Among 12 films with (001) faces that contain sulfur, which one has an electron affinity of 3.907 eV, within 0.100 eV? PBEsol calculations in GPAW are run for one candidate at a time. The table below gives the band gap of every candidate. These values come from earlier calculations.

```
candidate       crystal structure                    film  band gap (eV)
RbSO2F(001)                P2_1/m                  20.4 Å          4.007
Na2SO4(001)                  Fddd                  12.3 Å          4.913
BaTiS4(001)                  C2/c                  11.1 Å          1.182
SrS(001)                rock salt                   9.0 Å          2.440
Cu4Au2S3(001)                   –  8 Å, Au at the surface          0.860
NaHS(001)                  P2_1/m                  11.6 Å          3.139
LiSbS2(001)                  C2/c                   8.2 Å          0.446
Pb2P2S7(001)                   C2                   7.3 Å          2.008
Sc2SnS2O3(001)                  –  10 Å, S at the surface          0.627
TiCu4S4(001)                I-42m                  20.9 Å          0.933
ZrS2(001)                  P2_1/c                   6.2 Å          1.204
RhSbS(001)                  P2_13                  12.0 Å          0.256
```

For films with (001) faces that contain sulfur, earlier results indicate that the electron affinity is mostly smaller where the band gap is larger. The search uses this to decide which candidate to try.

Run 1 is ZrS2(001). Its electron affinity comes out as 5.215 eV. This is too high. The next candidate is SrS(001), whose band gap is larger, at 2.440 eV. It gives 2.116 eV. By a straight line through the two latest results, the target lies near a band gap of 1.726 eV. Pb2P2S7(001) is closest among the rest, at 2.008 eV, and gives 3.852 eV. This crystal meets the target. Done.